Target: an energy above the undeformed crystal of 19 meV/atom for Cu3N (Pm-3m), within 1 meV/atom, reached by adjusting the biaxial strain in the plane normal to [001]. Each run is a PBE calculation in the unnamed code. The available settings are limited to +0.6, +1.2, +1.8, +2.4 and +3 %.

The first run is made at +1.2 %. Result: 3 meV/atom.

The value so far is too low. Since the energy rises as the crystal is deformed further, +2.4 % was run next. It gave 12 meV/atom.

The last step went the right way, but not far enough. Further on, +3 % gives 19 meV/atom.

The target is reached within the tolerance, and the search is stopped.